Calculations in VASP with PBEsol are used here. They should find the biaxial strain in the (0001) plane at which Ni2AsP (P-6m2) reaches a volume per atom of 13.452 Å³, within 0.020 Å³. Only a limited set of settings is available. It consists of 0, +1, +2 and +3 %.

We start at 0 %. The result is 13.005 Å³. We know that stretching a crystal usually gives it more volume. The current value is too low. This points to +2 % as the next setting. The result is 13.296 Å³. The linear estimate from the last two runs is +3.1 %. Nearest to that is +3 %, which gives 13.454 Å³. This is within the tolerance. The search ends.

The table below lists every run described above, in the order in which it was made.

```
strain (%),volume per atom (Å³)
0,13.005
2,13.296
3,13.454
```